A worked search: elastic constant C11 across crystals that contain carbon

The task is to find which of 13 crystals that contain carbon has an elastic constant C11 of 562.31 GPa, within 20.00 GPa. We shall calculate the elastic constant C11 with PET-OMat-S in UPET 0.3.1, taking one candidate after another. Earlier calculations give the formation energy for every candidate, as shown here.

```
candidate,structure,formation energy (eV/atom)
CrW3CN3,P3m1,-0.283
KIn2SbC,P4mm,0.497
TiMoC,P3m1,-0.513
Si6Ge7Pb2C,P3m1,0.316
HfTaVC3,P3m1,-0.688
Ti4MoAs4C,P3m1,-0.539
TaSi2Ge2C,P3m1,0.303
Zr3HfC4,Pm-3m,-0.936
Zr2Nb2CrC5,R-3m,-0.520
Ta3W2C5,R-3m,-0.272
Si4Ge3SnC8,R3m,0.167
HfVCN,P4/mmm,-0.958
Ta4CN2,I-4m2,-0.863
```

Earlier results for crystals that contain carbon show that those with a higher formation energy mostly have a lower elastic constant C11. We use this to guide our choice. First, Si4Ge3SnC8: the calculation gives 391.12 GPa. Since the value is too low, we look for a lower formation energy. Ta3W2C5 has -0.272 eV/atom, and its result is 549.44 GPa. That falls within the tolerance, so the search among the crystals is complete.